Calculations with r2SCAN in the unnamed plane-wave code tell us at which biaxial strain in the (001) plane the volume per atom of Sr2TiRuO6 (P4/mmm) equals 12.230 Å³ within 0.030 Å³. The available runs use -1.2, 0, +1.2 and +2.4 %, and nothing lies in between.

We start at 0 % and obtain 12.041 Å³.

So far the value is too low. We know that stretching a crystal usually gives it more volume. This points to +2.4 % as the next setting, and it yields 12.452 Å³.

From a straight line through the last two points, the target lies at about +1.1 %. The nearest setting, +1.2 %, gives 12.238 Å³.

With this value inside the tolerance, no further run is needed.